Which of 14 crystals with the half-Heusler structure has a minimum direct gap of 1.72 eV, within 0.05 eV? The minimum direct gap is calculated for one candidate at a time with r2SCAN in GPAW 26.7.0. The table below lists the mean nearest-neighbour distance of each candidate, as known from earlier calculations.

| candidate | mean nearest-neighbour distance (Å) |
|---|---|
| ScRhTe | 2.721 |
| TiRhAs | 2.541 |
| ZrTeO | 2.752 |
| LiAlSi | 2.566 |
| YNiBi | 2.792 |
| SrHF | 2.517 |
| LiAgTe | 2.817 |
| TiNiGe | 2.433 |
| TiCoSb | 2.534 |
| TaFeSb | 2.563 |
| ScAuGe | 2.702 |
| LuNiBi | 2.751 |
| TiRuTe | 2.640 |
| NbFeP | 2.397 |

Among crystals with the half-Heusler structure, a larger mean nearest-neighbour distance has in earlier results mostly gone together with a smaller minimum direct gap. The search draws on this tendency. The first candidate is LiAgTe. Its minimum direct gap comes out as 0.78 eV. The result falls short of the target. We therefore turn to ScRhTe, whose mean nearest-neighbour distance of 2.721 Å is smaller. Its value is 0.80 eV. This is too low, so a crystal with a smaller mean nearest-neighbour distance comes next. It is TiRuTe, with a mean nearest-neighbour distance of 2.640 Å, and it gives 1.68 eV. With this result the target is met within the tolerance. This crystal is the answer, and the search took three runs.